### Selection of a crystal with a specified shear modulus from crystals that contain silicon

The search concerned 10 crystals that contain silicon. A shear modulus of 54 GPa, with a tolerance of 3 GPa, was to be found, and the candidates were calculated one at a time at the vdW-DF-C09 level with SIESTA.

From earlier calculations, the following values of volume per atom are available for the candidates.

| candidate | volume per atom (Å³) |
|---|---|
| Ni3Si (Cu3Au type) | 10.4 |
| Sr2SiO4 (I4/mmm) | 12.0 |
| Sr3SiO (Pm-3m) | 24.9 |
| MnAlCoSi (F-43m) | 11.1 |
| SiGe (zinc blende) | 21.9 |
| HfPtSi (half-Heusler) | 18.5 |
| SiSn (zinc blende) | 27.6 |
| SiO2 (I4_1/amd) | 8.8 |
| Si2GeSn (P-4m2) | 24.7 |
| ZnSiN2 (R3m) | 10.6 |

Among crystals that contain silicon, a larger volume per atom has mostly been found together with a lower shear modulus in earlier results. The choice of the next candidate is guided by this.

1. A first calculation for Sr3SiO gave 44 GPa.
2. The value falls short of the target. Accordingly, Si2GeSn, whose volume per atom is smaller at 24.7 Å³, was calculated next and yielded 43 GPa.
3. Against expectation, the value for Si2GeSn lies further from the target. Evidently the volume per atom does not determine the outcome alone. The search was continued. A result below the target was obtained, so SiGe was selected, having a smaller volume per atom of 21.9 Å³. The calculation gave 56 GPa.

This crystal is therefore the one that was sought, and the search is ended.